At which thickness of a film with (11-20) faces does the band gap of AlBN2 (P3m1) come to 2.367 eV, give or take 0.040 eV? We answer this with r2SCAN+rVV10 runs in VASP 6.6.1. Before these calculations, all structures had been relaxed with PBEsol. The available settings are limited to 4.3, 5.7, 7.1 and 8.6 Å, and the answer must be sought among these.

First run at 8.6 Å: 3.090 eV. Since the first run already used an extreme setting and its value was too high, the search can only move one way. 7.1 Å is next and gives 2.855 eV. That moved toward the target but fell short, so a run further on at 5.7 Å gives 2.745 eV. Still not there, though the direction is right. At 4.3 Å we get 2.341 eV. Close enough to 2.367 eV, so we're done.